# A screen of crystals that contain selenium for a chosen density

We screened 9 crystals that contain selenium for a density of 3.194 g/cm³, within 0.100 g/cm³, by calculating one candidate at a time with r2SCAN+rVV10 in the unnamed code.

The table below gives the known mean atomic mass of each candidate.

```
candidate  structure  mean atomic mass (u)
Sb4Te4SeS         Pm                110.85
SiSe2      CdI2 type                 62.01
Ga2TeSe2        R-3m                 85.00
Hf2TeSe2S       P3m1                112.43
LaBiSe2O      P4/nmm                104.37
Ga2SeS         P-3m1                 62.62
Pb2TeSe         Pmmm                155.24
Mg5TeSe3S       Imm2                 51.81
Pb2SeS        P4/nmm                131.36
```

Earlier results for crystals that contain selenium showed that those with a higher mean atomic mass mostly had a higher density. This trend guided the choice of candidates.

We began with LaBiSe2O, which gave 6.967 g/cm³.

The value lay above the target, and the search moved to a lower mean atomic mass. The candidate Mg5TeSe3S, with a mean atomic mass of 51.81 u, gave 3.233 g/cm³.

The result met the target of 3.194 g/cm³ within the tolerance, and this crystal was taken as the one sought.